### Setting the work function of LiInO (P4/mmm) by adjusting the thickness of a film with (110) faces

The question here is at which thickness of a film with (110) faces the work function of LiInO (P4/mmm) reaches 3.92 eV, to within 0.02 eV. We answer it with PBEsol calculations in VASP 6.6.1. The geometries used here come from an earlier relaxation with PBE. Any answer must be taken from the settings that can actually be run, which are 4.3, 6.4, 8.6 and 10.7 Å.

At 8.6 Å, the first value obtained is 4.02 eV. Too high, then, and with one run there is no telling which direction helps. A run at 4.3 Å follows and yields 3.83 eV. The target lies between the results at 4.3 Å and 8.6 Å, so the next run is at 6.4 Å, in between. It gives 3.91 eV. That is within the tolerance, and the search is complete.

For reference, all runs are set out here in chronological order.

```
thickness (Å)  work function (eV)
8.6                          4.02
4.3                          3.83
6.4                          3.91
```